**Finding the strain along [110] under uniaxial stress that gives HfO2 (P4_2/mnm) a wanted minimum direct gap**

Using PBEsol in VASP, we calculate the minimum direct gap of HfO2 (P4_2/mnm) at several values of the strain along [110] under uniaxial stress until it reaches 3.788 eV, within 0.007 eV. Calculations are available only at 0, +1, +2 and +3 %, so the answer has to be chosen from among these settings.

Starting at 0 %, the result is 3.886 eV. We started at one end of the available settings, and the value there is too high. Only the settings on the opposite side can help, so the next run uses +2 % and yields 3.808 eV. The last step went the right way but not far enough, so the next run is at +3 %, further on. It gives 3.772 eV. Although 3.788 eV falls between the results for the neighbouring settings +2 % and +3 %, neither of them comes within the tolerance, so the search ends without a match. Of the two, +3 % comes closest with 3.772 eV, and interpolating linearly between them puts the target near +2.6 %.